Question: at which pressure does the mean nearest-neighbour distance of Si3Ge (P3m1) reach 2.3577 Å, within 0.0008 Å? Calculations with Tersoff in LAMMPS answer it. Runs are available only at 0, 0.5, 1 and 2 GPa.

First run: 0 GPa, giving 2.3640 Å. So far the value is too high. The search moves to 1 GPa because pressure usually brings the atoms closer together. Result: 2.3558 Å. The results at 0 GPa and 1 GPa bracket the target. The next run is at 0.5 GPa, which lies between. Result: 2.3598 Å. No setting meets the target. The target of 2.3577 Å lies between the results for 0.5 GPa and 1 GPa, but neither is within the tolerance. The closest is 1 GPa, with 2.3558 Å. A straight line between the two results reaches 2.3577 Å at about 0.76 GPa.